## Tuning the volume per atom of SiGeN2O (Cm) by strain along [010] under uniaxial stress

I sought the strain along [010] under uniaxial stress at which the volume per atom of SiGeN2O (Cm) comes to 13.23 Å³ with a tolerance of 0.01 Å³, running PBE calculations in VASP 6.6.1 at several settings. The available data are limited to the settings 0, +1, +2 and +3 %.

At 0 %, the starting point, the result is 13.09 Å³. It is known that stretching a crystal usually gives it more volume. With the current value too low, this points me towards +1 %, where the result is 13.16 Å³. Drawing a straight line through the two most recent points, I expect the target at about +2.0 %. The nearest setting I can use is +2 %, giving 13.23 Å³. This meets the target of 13.23 Å³ within the tolerance, which concludes the search.

The following table gathers the runs described above in the order in which they were made.

```
strain (%)	volume per atom (Å³)
0	13.09
1	13.16
2	13.23
```